## Reaching a target ionisation energy in MoS2 (P6_3/mmc) by varying the number of layers

This study searches for the number of layers that brings the ionisation energy of MoS2 (P6_3/mmc) to 5.228 eV, to within 0.030 eV, using PBE+D2 calculations in Quantum ESPRESSO. Structural relaxation was carried out in advance with PBE+D3(BJ), and the values were calculated for those structures. Runs can be performed at 1, 2, 3 and 5 layers, and at no settings in between.

We start at 2 layers, where the calculation yields 5.428 eV. As the result is too high and the direction of change is not yet known, we try 5 layers next and obtain 5.238 eV. Since this falls within the tolerance, the search is finished.